To find which of 12 sheets that contain selenium has an ionisation energy of 5.92 eV within 0.04 eV, candidates are calculated singly with PBE+rVV10L in VASP. Before these calculations, all structures had been relaxed with PBE+D3(BJ).

Earlier calculations give the band gap for every candidate, as listed below.

```
candidate	form	band gap (eV)
Bi2Se3	single layer	0.918
Ga4TeSe3	2 layers	1.196
PtSe2	turned 180°, Se over Se	0.830
PtSnSe4	2 layers	0.534
ZrSe2	single layer	0.357
Al2SeS	single layer	2.049
BiSbTe2Se	2 layers	0.419
Hf2Se3S	3 layers	0.421
SnSe2	single layer	0.750
BiSb3Te4Se2	2 layers	0.378
SnSeS	2 layers	0.796
PtSeS	single layer	1.468
```

Among sheets that contain selenium, a larger band gap has mostly gone with a higher ionisation energy in earlier results. The search uses this to pick the next candidate. The first candidate is Al2SeS, with an ionisation energy of 6.03 eV. This is too high, so a crystal with a smaller band gap is next: PtSeS, at 1.468 eV. It gives 5.91 eV. This is the crystal sought. The search took two runs.